Crystals of space group Pm-3m that contain bromine screened for a target longitudinal speed of sound

The task is to find a crystal among 12 crystals of space group Pm-3m that contain bromine whose longitudinal speed of sound is 2.871 km/s. A deviation of 0.030 km/s is allowed. We calculate one candidate after another with PET-OMAD-S in UPET.

The table below lists the candidates with their known mean atomic mass.

```
candidate,mean atomic mass (u)
Li3AgBr4,56.04
Rb3AgBr4,85.49
RbK3Br4,65.30
K4HBr3,49.64
KAg3Br4,85.29
Na3LiBr4,49.44
RbNa3Br4,59.26
Na3AgBr4,62.06
Rb4BrCl3,66.02
K4BrCl3,42.83
Rb4Br3F,75.07
LiAg3Br4,81.27
```

Earlier results for crystals of space group Pm-3m that contain bromine show a trend. Those with a higher mean atomic mass mostly have a lower longitudinal speed of sound. We use this to choose the next candidate.

1. The first candidate is Na3LiBr4. Its longitudinal speed of sound comes out as 3.459 km/s.
2. The result is above the target. The next candidate should have a higher mean atomic mass. We take LiAg3Br4, whose mean atomic mass is 81.27 u. It gives 3.124 km/s.
3. The last result is too high. We therefore try Rb3AgBr4, whose mean atomic mass of 85.49 u is higher. This gives 2.853 km/s.

The target of 2.871 km/s is met by Rb3AgBr4, with 2.853 km/s. In total we made three runs.